# Finding the pressure that gives Te3O4 (Pmmm) the wanted lattice parameter b

I want to know at which pressure the lattice parameter b of Te3O4 (Pmmm) comes to 6.132 Å, within 0.020 Å. To find out, I run MACE-MPA-0+D3(BJ) calculations in MACE 0.3.16. The settings at which I am able to carry out runs are 0, 2, 4 and 6 GPa.

The first run, at 0 GPa, gives 6.461 Å. My result is too high at this point. Since pressure usually shortens the lattice parameters, the next setting should be 2 GPa. It gives 6.248 Å. The linear estimate from the last two runs puts the target at about 3.1 GPa. The nearest setting I can use is 4 GPa, and there I get 6.129 Å. With this I have reached 6.132 Å within the tolerance, after three runs in all.